## Finding the pressure that gives CO2 (Cmce) a chosen effective hole mass

We want the effective hole mass of CO2 (Cmce) to come to 2.779 mₑ, give or take 0.030 mₑ, by changing the pressure. Each run is a calculation with HSE06+D3 in VASP 6.6.1. Only the following settings are available for runs: 0, 0.5, 1 and 2 GPa.

At 1 GPa, the starting point, the result is 2.616 mₑ. We are below the target and do not yet know in which direction the value rises, so a second run is made at 2 GPa. It yields 2.411 mₑ.

Drawing a straight line through the last two results, we expect the target near 0.20 GPa. We run at 0 GPa, the closest setting available, and obtain 2.993 mₑ. The target is enclosed by the runs at 0 GPa and 1 GPa, and the setting 0.5 GPa lies between them. There we find 2.775 mₑ. Since this is within the tolerance, the search is finished after four runs.

The following table gathers each run mentioned above, arranged in the order in which it was made.

| pressure (GPa) | hole mass (mₑ) |
|---|---|
| 1 | 2.616 |
| 2 | 2.411 |
| 0 | 2.993 |
| 0.5 | 2.775 |